**Matching the band gap of GaN (wurtzite) to a goal through the biaxial strain in the (0001) plane**

Using PBE in VASP, we look for the biaxial strain in the (0001) plane that brings the band gap of GaN (wurtzite) to 1.614 eV, with a tolerance of 0.020 eV. The available settings are limited to 0, +1, +2 and +3 %.

We start at 0 % and get 1.712 eV. The first run already used a setting at one end of the range, and its result came out too high. That leaves only the settings on one side, so the next run uses +1 %, which gives 1.609 eV. The result is close enough to the target, so we are done after two runs.